We want to find the biaxial strain in the (0001) plane at which Ga2In2Se3S (P3m1) has a mean nearest-neighbour distance of 2.512 Å, allowing a tolerance of 0.002 Å. The calculations use MACE-MPA-0+D3(BJ) in MACE. We were able to run the calculations at -3, -2, -1 and 0 %, and at no other settings.

The first run, at 0 %, gives 2.534 Å. Because stretching a crystal usually moves its atoms apart, a result that is too high tells us which side of the range to try next. We therefore choose -1 % and obtain 2.525 Å. Drawing a straight line through the two most recent points gives roughly -2.4 % for the target. The closest setting we can use is -2 %, and it yields 2.517 Å. Based on a linear estimate through the last two runs, the target should lie at about -2.6 %. At -3 %, the nearest available setting, the result is 2.509 Å. No available setting meets the tolerance. The neighbouring settings -3 % and -2 % give results on either side of the target of 2.512 Å, but neither is close enough. The closer of the two is -3 %, at 2.509 Å. A straight line between the two results reaches the target at about -2.6 %.

The complete set of runs, in order of execution, is given in the table that follows.

```
strain (%)  mean nearest-neighbour distance (Å)
0                                         2.534
-1                                        2.525
-2                                        2.517
-3                                        2.509
```